This section seeks the strain along [0001] under uniaxial stress at which AlGaO3 (R3c) attains a minimum direct gap of 3.94 eV, to within 0.01 eV, using PBEsol as implemented in VASP. Calculations are available only at 0, +0.8, +1.6 and +2.4 %, so the answer can be given only in terms of these settings.

The search begins at +0.8 %, where the calculation yields 3.92 eV. This is too low, and a single run does not show in which direction the setting should move, so a second run is made at +2.4 %, giving 3.79 eV.

Turning back, since the last step went the wrong way, the next run at 0 % gives 3.97 eV. At this point the search stops without success. The results for 0 % and +0.8 % enclose the target of 3.94 eV, yet these neighbouring settings both miss the tolerance. Of the two, +0.8 % comes closest with 3.92 eV, and a linear estimate between them puts the target at approximately +0.48 %.